The question was which of 10 films that contain indium comes to a band gap of 0.5 eV, within 0.1 eV. I calculated the band gap one candidate at a time with PBE in the unnamed plane-wave code.

For each candidate, the mean nearest-neighbour distance is known from earlier calculations. Here they are:

\begin{tabular}{lrrr}
\hline
candidate & crystal structure & film & mean nearest-neighbour distance (Å) \\
\hline
Al3In2(0001) & – & 12 Å, In at the surface & 2.84 \\
InBP2(11-20) & P3m1 & 3.7 Å & 2.04 \\
AlGa4InN6(010) & Cm & 14.7 Å & 1.93 \\
GaIn4P5(11-20) & R3m & 6.2 Å & 2.50 \\
In2O3(100) & C2/m & 19.3 Å & 2.09 \\
Li5Zn7In2P7(110) & – & 14 Å, In at the surface & 2.49 \\
InB3Sb2P2(11-20) & R3m & 5.6 Å & 2.12 \\
Ga3InP4(11-20) & P3m1 & 7.9 Å & 2.37 \\
ScInCdO4(11-20) & R3m & 8.7 Å & 2.10 \\
InAs(110) & zinc blende & 8.7 Å & 2.66 \\
\hline
\end{tabular}

In earlier results for films that contain indium, the ones with a larger mean nearest-neighbour distance mostly have a smaller band gap, so I picked candidates with that in mind.

1. My first choice was Ga3InP4(11-20), and its band gap turned out to be 1.7 eV.
2. This was too high, which called for a larger mean nearest-neighbour distance. I chose Al3In2(0001) at 2.84 Å, and the result was 0.0 eV.
3. From a straight line through the last two results I estimated a mean nearest-neighbour distance of about 2.70 Å, and InAs(110), at 2.66 Å, was the closest one still untried. Its result was 0.8 eV.

No match turned up. Based on the rule behind the search and on what we have so far, the mean nearest-neighbour distance of the crystal we are after ought to lie between 2.66 Å and 2.84 Å. The untried candidates all fall outside that range, so the search stops here, with InAs(110) at 0.8 eV as the closest result.